## Search over biaxial strain in the (0001) plane for a chosen mean nearest-neighbour distance in Ti2Ta2VC5 (R-3m)

The mean nearest-neighbour distance of Ti2Ta2VC5 (R-3m) is to be brought to 2.1583 Å (tolerance 0.0020 Å) by varying the biaxial strain in the (0001) plane. Each run uses PBE in VASP 6.6.1. Only the following settings are open for runs: -1.5, 0, +1.5 and +3 %.

At 0 % the first run gives 2.1740 Å.

So far the value is too high. The next run uses -1.5 %, chosen because stretching a crystal usually moves its atoms apart. It gives 2.1589 Å. That meets the target 2.1583 Å within tolerance. Search stopped after two runs.